Dependence of the band gap of ZrHf2TiO8 (Cmmm) on the biaxial strain in the (010) plane

To find the biaxial strain in the (010) plane for which the band gap of ZrHf2TiO8 (Cmmm) is 3.17 eV (within 0.01 eV), I ran a series of r2SCAN+rVV10 calculations in VASP. Before these calculations, I relaxed all structures with PBEsol. Only -2.4, -1.2, 0, +1.2 and +2.4 % can be used as settings.

Starting at 0 %, I obtain 3.04 eV.
This is below the target, and a single run does not show which way to go, so I made a second run at +1.2 %. It gives 2.97 eV.
Drawing a straight line through the two most recent results puts the target at roughly −2.2 %. The nearest setting I can use is −2.4 %. It gives 3.17 eV.
The value is within the tolerance, so the search was complete after three runs.